For SiTeO4 (Cmmm), the aim is a lattice parameter b of 6.590 Å, within 0.010 Å. The question is what pressure gets there, and PBE+D3(BJ) calculations in CP2K 2026.2 answer it. Not every setting is open to calculation. Runs can be carried out at 0, 5, 10, 15 and 20 GPa only.

At 5 GPa, the starting point, the result is 6.671 Å.

The result so far is too high, and physics points the way: pressure usually shortens the lattice parameters. Moving accordingly to 15 GPa gives 6.557 Å.

The last two points, joined by a straight line, suggest about 12.1 GPa. Taking the nearest setting, 10 GPa, the result is 6.611 Å.

Neither 10 GPa nor 15 GPa lands within the tolerance, although these neighbouring settings give results on either side of 6.590 Å. The nearer one is 10 GPa, with 6.611 Å. Interpolating in a straight line, the target would be reached at about 11.9 GPa.